Search over share of Y replaced by In for YN (rock salt). Target volume per atom: 14.644 Å³ within 0.100 Å³. Each run is an r2SCAN+rVV10 calculation in VASP. The choice is limited to 0, 25, 50, 75 and 100 %. Runs at other settings are not possible.

The first run is at 25 %. It gives 14.180 Å³. This is too low. One run does not show which way to go, so a second run is made at 75 %. It gives 13.156 Å³.

A straight line through the last two runs reaches the target at about 2 %. The nearest available setting is 0 %. It gives 14.590 Å³. This lies within the tolerance. The search ends.